The aim is to find, among 9 crystals of space group Cmmm that contain oxygen, one with a volume per atom of 10.025 Å³ (tolerance 0.300 Å³). Each candidate is calculated in turn with PBEsol in VASP. The known mean atomic mass of each candidate:

\begin{tabular}{lr}
\hline
candidate & mean atomic mass (u) \\
\hline
W2SiGeO8 & 49.70 \\
NbSeO & 62.63 \\
NbTeO & 78.83 \\
BaCu3O4 & 49.00 \\
Mg5CdO6 & 27.49 \\
SnTeO4 & 51.72 \\
ZrTi2GeO8 & 32.30 \\
Ca8Bi4SO & 86.04 \\
NbSO & 46.99 \\
\hline
\end{tabular}

Following earlier results for crystals of space group Cmmm that contain oxygen, in which a higher mean atomic mass mostly came with a larger volume per atom, the choice is made accordingly. The first candidate is Ca8Bi4SO, with a volume per atom of 28.169 Å³. Since the value is too high, we pick Mg5CdO6 with its lower mean atomic mass (27.49 u) and obtain 10.152 Å³. The target, 10.025 Å³, is met within tolerance, so the search ends with this crystal after two runs.